## Which of the crystals of three elements has the wanted density

We look for a crystal among 12 crystals of three elements whose density is 5.9 g/cm³, to within 0.2 g/cm³. Candidates are calculated one by one with PBEsol in GPAW 26.7.0.

Before the search, we already know the mean atomic mass of each candidate, as listed below.

| candidate | structure | mean atomic mass (u) |
|---|---|---|
| Ga12Co3Ir | Amm2 | 75.4 |
| Cs4Sn3S3 | Fmm2 | 98.4 |
| SnSiO4 | P-3m1 | 35.1 |
| YAu2P2 | I4/mmm | 109.0 |
| PdPtAs4 | P2_1/c | 100.2 |
| Ni6BAs2 | P-62m | 57.0 |
| ZnPb2S3 | Immm | 96.0 |
| Al3Co2Ir | P-3m1 | 65.2 |
| Zn2Al5Cu3 | Cm | 45.6 |
| Al5As3P2 | Cm | 42.2 |
| BaPbO3 | I4/mcm | 78.5 |
| Mg3P2O8 | R-3m | 20.2 |

Earlier results for crystals of three elements show that those with a higher mean atomic mass mostly have a higher density. This guides the choice of the next candidate.

The first candidate is Mg3P2O8, whose density comes out at 3.4 g/cm³. The value lies below the target. The next candidate, Zn2Al5Cu3, has a higher mean atomic mass of 45.6 u and yields 5.2 g/cm³. From a linear estimate based on the last two results, the target should lie at a mean atomic mass of roughly 55.5 u. We take Ni6BAs2, whose mean atomic mass of 57.0 u is nearest, and get 8.8 g/cm³. The search ends here without a match. Judging by the results so far and the rule that guided the search, the crystal we are looking for should have a mean atomic mass between 45.6 u and 57.0 u, but none of the candidates not yet computed falls in that range. The closest result came from Zn2Al5Cu3, at 5.2 g/cm³.